Task: find the strain along [11-20] under uniaxial stress at which Cs2CrAgCl6 (P-3m1) has a uniaxial stress of 0.16 GPa ± 0.03 GPa, using PBE in VASP 6.6.1. You can run the calculation at -2, -1, +1 and +2 %, but at no other setting.

We start at +2 % and obtain 0.31 GPa. So far the result is too high, and more stretching needs more tensile stress. The search therefore moves to +1 % and obtains 0.16 GPa. After two runs, the search ends at +1 % with 0.16 GPa, which meets the target of 0.16 GPa.